We search 12 crystals that contain zinc for one with a band gap of 4.3 eV. A deviation of up to 0.1 eV is accepted. Each candidate is calculated in turn with PBE0 in VASP. The crystal structures had been relaxed beforehand with a different method, PBE.

For every candidate, the mean atomic mass is known beforehand. The following table gives it.

```
candidate     structure  mean atomic mass (u)
MgZn2CdS4            Pm                    49
CaMgZnN2           P2/c                    32
Zn2P2O7            C2/m                    28
Zn5Te3Se2         I-4m2                    87
Zn4TeSe3          P-43m                    78
MgZnTe2            P3m1                    86
ZnO         zinc blende                    41
Zn5CdS6            P31m                    53
ZnSiN2             R-3m                    30
Mg5ZnO6            C2/m                    24
Mg2ZnHgTe4          R3m                   103
Mg2Zn3SeS4          R3m                    45
```

Within crystals that contain zinc, crystals with a higher mean atomic mass mostly show a smaller band gap. This comes from earlier results. It guides which candidate we try. The first crystal tried is ZnO. The result is 3.0 eV. Since the result is too low, the next candidate has a lower mean atomic mass. It is Mg5ZnO6, whose mean atomic mass is 24 u. The calculation gives 5.9 eV. A straight line through the last two results puts the target at a mean atomic mass of about 33 u. Among the remaining candidates, CaMgZnN2 comes nearest, at 32 u. It gives 3.1 eV. This result is too low. A crystal with a lower mean atomic mass is tried next. That is Zn2P2O7, with a mean atomic mass of 28 u. It gives 6.3 eV. The value is too high. We therefore choose a crystal with a higher mean atomic mass. That crystal is ZnSiN2, with 30 u. It gives 4.3 eV. This is within the tolerance of the target. This crystal is the one we were looking for.